At which biaxial strain in the (001) plane does the density of Ti3VO8 (Cm) reach 3.79 g/cm³, within 0.01 g/cm³? We answer this with PBEsol calculations in the unnamed code. Calculations exist for -1, 0, +1 and +2 % and for no other settings.

A first calculation at 0 % returns 3.84 g/cm³. So far the result is too high. We know that stretching a crystal usually lowers its density. This points to +1 %, which gives 3.79 g/cm³. The value is close enough. The search ends after two runs.